Looking for the right electron affinity among films with (001) faces

Out of 9 films with (001) faces, which one comes to an electron affinity of 5.43 eV, within 0.10 eV? We check the candidates one after another with PBE in Quantum ESPRESSO. We can start from earlier results, which give the following values of band gap for the candidates.

```
candidate    crystal structure             film  band gap (eV)
PbF2(001)                 Pnma           11.5 Å           4.37
YN(001)              rock salt            9.8 Å           0.28
NbAlO4(001)               C2/m           12.4 Å           3.27
GeO2(001)                 Pa-3            4.8 Å           1.21
ZrSO(001)                P2_13            8.6 Å           2.05
TlBr(001)            rock salt           13.5 Å           2.69
HfSiO4(001)             I4_1/a           10.5 Å           4.67
Si4Ge(001)                C2/m  8.3 Å, H-capped           1.51
MgS(001)             rock salt            7.8 Å           2.75
```

Previous results give us a rule of thumb for films with (001) faces. When their band gap is larger, their electron affinity is mostly smaller, and this guides the choice. We start with TlBr(001), which comes out at 2.76 eV. The result is below the target, so we turn to a crystal with a smaller band gap, namely GeO2(001) (1.21 eV), which gives 6.30 eV. A linear estimate from the last two results points to a band gap near 1.57 eV. Of those still untested, Si4Ge(001) is closest at 1.51 eV, and it comes out at 3.52 eV. Here the search runs out of options. The results and the rule behind the search agree that the band gap should lie between 1.21 eV and 1.51 eV, and no candidate we have not yet tried comes within those bounds. For comparison, GeO2(001) got closest, at 6.30 eV.